Tuning the mean nearest-neighbour distance of V2O5 (I4/mmm) by pressure

This search looks for the pressure at which V2O5 (I4/mmm) has a mean nearest-neighbour distance of 1.7774 Å, within 0.0030 Å. Each run uses SevenNet-0 in SevenNet 0.13.0. Runs are available only at 0, 4, 8, 12 and 16 GPa.

The first setting is 0 GPa. It gives 1.8095 Å.

The last result was too high. The next setting was chosen on the side indicated by a known effect. That effect is that pressure usually brings the atoms closer together. With 8 GPa, the value is 1.7767 Å.

The search finished after two runs. The last result is within the tolerance.